## Finding the thickness of a film with (100) faces at which TaNbN2 (Imm2) reaches a target mean nearest-neighbour distance

Which thickness of a film with (100) faces gives TaNbN2 (Imm2) a mean nearest-neighbour distance of 2.0964 Å, allowing 0.0020 Å? The answer comes from calculations with PBEsol, run in Quantum ESPRESSO. Runs can only be done at 4.4, 5.9, 7.3 and 8.8 Å. Nothing in between is available.

At 7.3 Å, the first calculation yields 2.1282 Å.
This is too high, and a single run does not show which way to go. A second run at 5.9 Å gives 2.0973 Å.
This meets the tolerance, which ends the search after two runs.